This search varies the strain along [1-100] under uniaxial stress for ZrHfVTe6 (P3m1). The target is a density of 7.370 g/cm³, give or take 0.008 g/cm³. The calculations use PBE+D3(BJ) in VASP 6.6.1. Runs are possible only at 0, +1.5, +3 and +4.5 %.

At 0 %, the first run yields 7.487 g/cm³.

The current value is too high. The next setting follows from physics, because stretching a crystal usually lowers its density. We choose +3 %. It yields 7.375 g/cm³. This is within the tolerance of the target, 7.370 g/cm³. The search ends here, after two runs.